Task: among 13 crystals of three elements, locate one whose bulk modulus lies within 10 GPa of 75 GPa. Each candidate gets its own PBEsol calculation in the unnamed code.

Below, the table gives each candidate with its mean nearest-neighbour distance from earlier calculations.

| candidate | mean nearest-neighbour distance (Å) |
|---|---|
| AlCuAg2 (Pmm2) | 2.701 |
| HfMoN (P3m1) | 2.144 |
| InAu2Sb (P-6m2) | 2.802 |
| Ca3La3Cd2 (R-3m) | 3.492 |
| TiWO4 (Imm2) | 1.872 |
| NbWC (P4/nmm) | 2.094 |
| Cs2ZrBr6 (Fm-3m) | 2.885 |
| YGaO3 (R32) | 2.062 |
| Ti2CuMo (P4/mmm) | 2.667 |
| ScGaO3 (R3) | 1.977 |
| Gd3GaO6 (R3) | 2.096 |
| ThSO (P4/nmm) | 2.565 |
| TiMoN2 (P6_3/mmc) | 2.133 |

Among crystals of three elements, a larger mean nearest-neighbour distance mostly goes with a lower bulk modulus, according to earlier results. The search uses this to pick candidates.

The calculation for YGaO3, our first pick, gives 173 GPa.

Above target, so a larger mean nearest-neighbour distance is next: ThSO (2.565 Å) gives 147 GPa.

That is too high, so we move to a crystal with a larger mean nearest-neighbour distance: Cs2ZrBr6, at 2.885 Å. It gives 11 GPa.

Linear estimate: a mean nearest-neighbour distance of about 2.734 Å. Nearest remaining candidate: AlCuAg2 (2.701 Å). Result: 127 GPa.

We fit a straight line to the last two results and find a mean nearest-neighbour distance of about 2.783 Å. Among the rest, InAu2Sb (2.802 Å) is nearest. It gives 96 GPa.

The search stops here after five runs. The results so far and the search rule put the wanted mean nearest-neighbour distance between 2.802 Å and 2.885 Å, but none of the untried candidates falls in that range. The closest result is 96 GPa for InAu2Sb.